Screening crystals that contain tungsten for a given density

Using GPAW 26.7.0 with PBE, we calculate the density of 9 crystals that contain tungsten one by one until one comes to 11.6 g/cm³, within 0.3 g/cm³.

For every candidate, the mean atomic mass is known beforehand and given below.

\begin{tabular}{lr}
\hline
candidate & mean atomic mass (u) \\
\hline
Al4W (I4/m) & 58.35 \\
TaWMo2 (Heusler) & 139.17 \\
TaW5N6 (P-6m2) & 98.68 \\
VW2MoSi8 (P2/m) & 61.60 \\
TiWO4 (Cmmm) & 49.28 \\
TiNbW3N5 (P3m1) & 76.23 \\
Ti3WSi4 (Pm) & 54.97 \\
Hf2RuWN4 (Pmmm) & 87.24 \\
TiWGe2 (P4mm) & 94.24 \\
\hline
\end{tabular}

Candidates are chosen using a trend seen in earlier results for crystals that contain tungsten. Those with a higher mean atomic mass mostly show a higher density.

1. Starting with VW2MoSi8, we obtain 7.6 g/cm³.
2. To raise the value, the next candidate has a higher mean atomic mass. This is TaW5N6 at 98.68 u, giving 15.7 g/cm³.
3. The straight line through the last two results reaches the target at a mean atomic mass of about 79.91 u. Next is TiNbW3N5, whose mean atomic mass of 76.23 u is nearest, and the result is 12.3 g/cm³.

The search ends without a match. From the results so far and the rule that guided the search, the wanted crystal should have a mean atomic mass between 61.60 u and 76.23 u, but none of the untried candidates lies in that range. The closest result was that of TiNbW3N5, at 12.3 g/cm³.